Calculations with LDA in GPAW 26.7.0 are used to find the pressure at which InSe (R3m) has a minimum direct gap of 0.22 eV, to within 0.01 eV. Structures relaxed previously with r2SCAN+D3(BJ) were used for these calculations. Calculations are available for 0, 2, 4 and 6 GPa only.

Starting at 4 GPa, a value of 0.33 eV is obtained. The value is too high. Since one run does not show which way to go, a second run is made at 6 GPa, giving 0.46 eV. Linear estimation from the last two results gives about 2.3 GPa. At 2 GPa, the nearest setting available, 0.21 eV is obtained. This result lies within the tolerance, so no further runs are made.